Candidates are calculated one after another until one has an effective electron mass of 0.14 mₑ, within 0.01 mₑ. The pool holds 10 crystals of space group P-3m1. The method is WC in GPAW.

Earlier calculations provide the band gap for all candidates. The table gives them.

| candidate | band gap (eV) |
|---|---|
| Ba2NaLiPd2H6 | 1.244 |
| BaMg2P2 | 1.053 |
| Sc3C2F | 0.345 |
| Sc3C2Cl | 0.394 |
| Ca2MgS3 | 2.367 |
| Sc3C2Br | 0.448 |
| Cd2HgF6 | 1.945 |
| SrAg2Se2 | 0.387 |
| Ca2MgSe3 | 2.074 |
| SrAg2Te2 | 0.794 |

This search draws on earlier results for crystals of space group P-3m1. In those, the effective electron mass was mostly larger when the band gap was larger. The next candidate is chosen accordingly. The first candidate is SrAg2Se2. Its effective electron mass comes out as 0.07 mₑ. The target is higher. Hence SrAg2Te2 is tried, whose band gap is larger at 0.794 eV. Its value is 0.09 mₑ. The linear estimate from the last two results is a band gap of roughly 1.812 eV. Cd2HgF6, with 1.945 eV, is the closest of those left, and its result is 0.38 mₑ. If the last two results are joined by a straight line, the target corresponds to a band gap of roughly 0.992 eV. Among those not yet calculated, BaMg2P2 (1.053 eV) is nearest, and the result is 0.38 mₑ. No match was found. For the wanted crystal, the band gap should lie between 0.794 eV and 1.053 eV. This follows from the results so far and from the rule that guided the search. No candidate left untried falls between these values. The result nearest to this range was that of SrAg2Te2, at 0.09 mₑ.